At which pressure does the density of Ti3Cu5IrW (Amm2) come to 10.563 g/cm³, within 0.020 g/cm³? This is answered by PBEsol calculations carried out in Quantum ESPRESSO. Only 0, 2, 4, 6 and 8 GPa are supported as settings for new runs.

The first run, at 0 GPa, gives 10.361 g/cm³. It is known that pressure raises the density. With the current value too low, 4 GPa was therefore chosen next, and 10.563 g/cm³ was obtained. With this, 10.563 g/cm³ is matched within the tolerance after two runs, and the search is closed.